The question here is at which strain along [010] under uniaxial stress the volume per atom of CaLa2TiO6 (P2_1/c) reaches 13.78 Å³, within 0.01 Å³. We answer it with MACE-MPA-0 calculations in MACE 0.3.16. The available settings are -1.5, -0.75, 0, +0.75 and +1.5 %, and no others can be run.

Our first run is at 0 %, with a result of 13.81 Å³.

Running −0.75 % next gives 13.78 Å³. The choice of side comes from the fact that stretching a crystal usually gives it more volume, and the value before it was too high.

With that, the result is inside the tolerance and no further runs are needed.